Finding the biaxial strain in the (001) plane that gives Si3Ge2Sn (Imm2) a chosen strain normal to the plane

This section looks for the biaxial strain in the (001) plane that gives Si3Ge2Sn (Imm2) a strain normal to the plane of -0.5 %, allowing a tolerance of 0.1 %. The calculations were carried out with PET-OMat-S in UPET. The calculations were limited to the settings -1, -0.5, +0.5 and +1 %. Any answer therefore refers to one of these values rather than to a point in between.

A first run was made at -1 %, and the result is 0.9 %. It is known that a crystal that is stretched in a plane usually gets thinner across it. As the result up to this point was too high, this pointed towards +0.5 %, which gave -0.5 %. This lies close enough to the target of -0.5 %, and the search was therefore stopped after two runs.